At which biaxial strain in the (001) plane does the density of CoNiPt6Si8 (Cm) reach 10.91 g/cm³, within 0.02 g/cm³? We answer this with PBEsol calculations in VASP. The search is limited to the settings 0, +1, +2 and +3 %.

Starting at +3 %, the calculation gives 10.76 g/cm³.

Because stretching a crystal usually lowers its density, a result that is too low points to +2 % as the next setting. That run gives 10.90 g/cm³. This value falls within the tolerance, and the search concludes.